The biaxial strain in the (0001) plane at which NaNbO3 (R3m) attains a prescribed volume per atom

The question is at which biaxial strain in the (0001) plane the volume per atom of NaNbO3 (R3m) reaches 12.557 Å³, within 0.020 Å³. It is answered by calculations with PBEsol in VASP. At settings other than 0, +0.8, +1.6 and +2.4 %, no runs could be done.

Starting at 0 %, one obtains 12.341 Å³.
It is known that stretching a crystal usually gives it more volume. With the current value too low, the search therefore moves to +0.8 %, where the result is 12.450 Å³.
A linear estimate from the last two results places the target near +1.59 %. The run is made at +1.6 %, the closest available setting, and yields 12.562 Å³.
With this value the tolerance is met, and the search is complete.